The question was at which pressure the lattice parameter b of Zn4Se3S (Pmm2) reaches 3.620 Å, to within 0.006 Å. I've tried to answer it with rev-vdW-DF2 calculations in VASP. We can run at 0, 2, 4 and 6 GPa, but not at anything in between or beyond those.

To begin with I did a run at 0 GPa and got 3.632 Å. Because pressure usually shortens the lattice parameters, a value that is too high tells you which side of the range to search. I therefore went to 2 GPa and got 3.604 Å. None of the available settings gets within the tolerance. The target of 3.620 Å sits between the results for 0 GPa and 2 GPa, adjacent settings, and the better of them is 0 GPa with 3.632 Å. A linear interpolation suggests the target would be reached at about 0.9 GPa.